### Films that contain indium with a given surface energy

For 16 films that contain indium, the question is which one has a surface energy of 0.37 J/m² within 0.06 J/m². Runs use PBE with VASP, one crystal at a time. The following values of mean nearest-neighbour distance come from earlier calculations on the candidates.

```
candidate,crystal structure,film,mean nearest-neighbour distance (Å)
AlInCu(110),half-Heusler,4.3 Å,2.5963
ZnIn2(101),I4/mcm,6.6 Å,2.8727
In3SbP2(11-20),P3m1,6.6 Å,2.6163
In2TeC(11-20),R3m,6.0 Å,2.3604
InCuSeS(11-20),P3m1,6.0 Å,2.3839
InS(010),Pnnm,10.7 Å,2.5791
InPb(11-20),R-3m,3.5 Å,3.2372
InAg(100),C2/m,9.6 Å,2.9771
KInS2(11-20),R-3m,3.9 Å,2.6892
Sc2InN3(10-10),P-3m1,11.2 Å,2.1398
Ga2InN3(010),Imm2,15.0 Å,1.9760
Li3In(110),Fm-3m,7.0 Å,2.7591
ZnInNiSb(11-20),P3m1,6.4 Å,2.5560
InCuO2(11-20),P3m1,5.2 Å,1.9953
GaIn2Te3(100),Immm,8.7 Å,2.9241
In2Se3(0001),R-3c,9.4 Å,2.7526
```

Earlier results for films that contain indium show that those with a larger mean nearest-neighbour distance mostly have a lower surface energy. This trend guides the choice of candidates, and it applies only to films that contain indium.

A first calculation for InAg(100) yields 0.45 J/m².

The result exceeds the target. Next is InPb(11-20), whose mean nearest-neighbour distance is larger at 3.2372 Å, and it gives 0.39 J/m².

This matches the target of 0.37 J/m² within the tolerance, so the crystal is the one looked for.